# Which share of Cd replaced by Zn gives MgCd2Se3 (P3m1) the density we want?

The task is to find the share of Cd replaced by Zn at which MgCd2Se3 (P3m1) has a density of 4.65 g/cm³, within 0.01 g/cm³. I use PET-MAD-S 1.6 in UPET for the calculations. Runs are available at 0, 33.3, 66.7, 83.3 and 100 % and at no other setting.

My first run, at 0 %, gives 4.81 g/cm³. Because the first setting was already the last one available in its direction, a value that is too high leaves me with one side to search. I pick 33.3 % and obtain 4.75 g/cm³. Drawing a straight line through the last two results, I expect the target near 89 %. I run the closest available setting, 83.3 %, and get 4.60 g/cm³. I fit a straight line to the last two runs and read off about 67 %. The run at 66.7 %, the nearest available setting, gives 4.66 g/cm³. That is close enough to 4.65 g/cm³, and the search ends.

All runs from this section appear in the table below, in the same order as I made them.

| share replaced (%) | density (g/cm³) |
|---|---|
| 0 | 4.81 |
| 33.3 | 4.75 |
| 83.3 | 4.60 |
| 66.7 | 4.66 |